Search over share of Zn replaced by Mg for ZnS (wurtzite). Target lattice parameter a: 4.0444 Å within 0.0070 Å. Each run is a PET-OMat-S calculation in UPET 0.3.1. The available settings are 0, 16.7, 50, 83.3 and 100 %. No others can be run.

Starting point: 100 %. Result: 4.0574 Å.

An extreme setting was used for the first run. The value it gave was too high. The search can only move one way from there. 50 % came next. It gave 3.9516 Å.

50 % and 100 % bracket the target. So 83.3 % is tried next. Result: 4.0213 Å.

No setting reaches the target of 4.0444 Å. The neighbouring settings 83.3 % and 100 % give results on either side of it. Neither result is within the tolerance. The closer one is 100 %, with 4.0574 Å. A straight line between the two results reaches the target at about 94 %.

Each run from the steps above is listed here. The order is the order of the runs.

\begin{tabular}{lr}
\hline
share replaced (\%) & a (Å) \\
\hline
100 & 4.0574 \\
50 & 3.9516 \\
83.3 & 4.0213 \\
\hline
\end{tabular}